**Adjusting strain along [001] under uniaxial stress to reach a target uniaxial stress for Hf4CN3 (Pmmm)**

This section describes a search for the strain along [001] under uniaxial stress at which the calculated uniaxial stress of Hf4CN3 (Pmmm) equals -7.476 GPa within 0.700 GPa. All runs used SevenNet-l3i5 as implemented in SevenNet. Runs are available at -2.4, -1.2, +1.2 and +2.4 % and at no other settings.

The first run, at +1.2 %, gives 3.679 GPa. Given that more stretching needs more tensile stress, and that the value found so far is too high, the search continues at -2.4 %. The result there is -7.753 GPa. As this falls within the tolerance, the search stops, having taken two runs in total. Exactly -7.476 GPa would be expected near -2.31 %, as estimated by interpolation between the runs.